Goal: the strain along [1-100] under uniaxial stress where CdZnS2 (P3m1)'s volume per atom comes to 21.846 Å³, within 0.030 Å³. Calculations are done with Stillinger-Weber in LAMMPS. The available settings are -3.6, -2.4, -1.2 and 0 %, and no others.

At 0 %, the first run gives 22.159 Å³.

The result is too high. Recall that stretching a crystal usually gives it more volume. We therefore try −1.2 % and get 22.035 Å³.

The value moved toward the target but did not reach it. A run further on, at −2.4 %, gives 21.912 Å³.

Draw a straight line through the last two results. It meets the target near −3.0 %. So the next run is at −3.6 %, which gives 21.782 Å³.

The results for −3.6 % and −2.4 % bracket 21.846 Å³. Both miss the tolerance. We report −3.6 % as the closest, with 21.782 Å³. A straight line through the two results gives about −3.0 % for the target.